This example asks at which share of Cl replaced by I the formation energy of Cs4GeSnCl12 (R-3m) equals −1.3666 eV/atom, to within 0.0300 eV/atom. We answer it by calculations in the unnamed plane-wave code with r2SCAN. Calculations are available only at the following settings: 0, 8.3, 58.3, 91.7 and 100 %.

The search begins at 91.7 %, where the result is −1.2018 eV/atom. The value is too high. Since one run cannot tell us in which direction to move, we try a second setting, 58.3 %, and obtain −1.3754 eV/atom. The result lies within the tolerance, so no further runs are needed.